The target is a volume per atom of 23.8 Å³ for Ge3Sn (P3m1), with a tolerance of 0.1 Å³. The setting varied is share of Ge replaced by Si, and each point is calculated with r2SCAN in VASP. No settings other than 0, 16.7, 66.7, 83.3 and 100 % can be run.

A first calculation at 100 % returns 23.5 Å³.

Since the first run, at the extreme setting, came out too low, the search can only move in one direction. 83.3 % comes next and gives 23.8 Å³. The tolerance is met, and the search concludes.